The question is at which biaxial strain in the (001) plane the density of ZnTe (zinc blende) reaches 5.36 g/cm³, within 0.01 g/cm³. This is answered by calculations with BLYP+D3 in SIESTA 5.4.2. Only a fixed set of settings can be used for the runs, namely -1.2, 0, +1.2 and +2.4 %.

The first run, at 0 %, gives 5.40 g/cm³. The value so far is too high. Since stretching a crystal usually lowers its density, the next run uses +2.4 %, which gives 5.33 g/cm³. The linear estimate based on the last two points is about +1.4 %. Since +1.2 % is the nearest setting that can be used, it was run next and yields 5.36 g/cm³. That lies within the tolerance, and no further runs were needed.